# Search among crystals that contain titanium for a target longitudinal speed of sound

A crystal with a longitudinal speed of sound of 6.433 km/s, to within 0.100 km/s, is to be found among 12 crystals that contain titanium. Each candidate is calculated in turn with PET-OMAD-S in UPET. The mean atomic mass of each candidate is already known and is listed below.

```
candidate           structure  mean atomic mass (u)
Ti3AlN4                  P3m1                    28
TiTaSi2C4                P3m1                    42
Ti3NbC4                 Pm-3m                    36
ZrTiO4               I4_1/amd                    34
SrTiO3       cubic perovskite                    37
ZrTi6N7                  R-3m                    34
TiAlIrRu                F-43m                    92
Ti2FeRe                P4/mmm                    84
Hf2TiC3                  Immm                    73
HfTi2CN2               I4/mmm                    52
HfTi3Ni4Sn4             P-43m                    86
ZrTiC2                   C2/m                    41
```

Earlier results for crystals that contain titanium show that those with a higher mean atomic mass mostly have a lower longitudinal speed of sound. This was used to guide the choice of candidates.

The search begins with HfTi3Ni4Sn4, which gives 5.198 km/s. The last value lies below the target. Moving to a lower mean atomic mass, HfTi2CN2 (52 u) is calculated, and 7.554 km/s is obtained. A straight line through the last two results puts the target at a mean atomic mass of about 68 u. Of the remaining candidates, Hf2TiC3 comes closest with 73 u, and it gives 6.473 km/s. The target 6.433 km/s is thereby met, so this crystal was taken as the one looked for.